To identify which of 13 crystals of space group Cm reaches a density of 3.209 g/cm³ within 0.100 g/cm³, the density is calculated candidate by candidate with MACE-MPA-0 as implemented in MACE.

The table below lists the known mean atomic mass of each candidate.

```
candidate    mean atomic mass (u)
AlGaPN                         35
MgZn3Te4                       91
Al2GaIn2As5                    73
ScInSe3                        79
GaBi2SbTe6                    138
ZnNiSeS                        59
Al3B3AsN5                      22
YAl4InN6                       33
Al4In2As5P                     62
Zn3HgS4                        66
BiSb3Te4Se2                   124
AlGa2P3                        43
AlGa4InAs6                     73
```

In earlier results for crystals of space group Cm, crystals with a higher mean atomic mass were mostly found to have a higher density, and this was taken into account in choosing the next candidate.

1. The first crystal examined is AlGaPN, and its density is 3.828 g/cm³.
2. The result lies above the target. Accordingly, Al3B3AsN5, whose mean atomic mass of 22 u is lower, is calculated next and gives 3.223 g/cm³.

This crystal meets the target within the tolerance and is thus the one being looked for.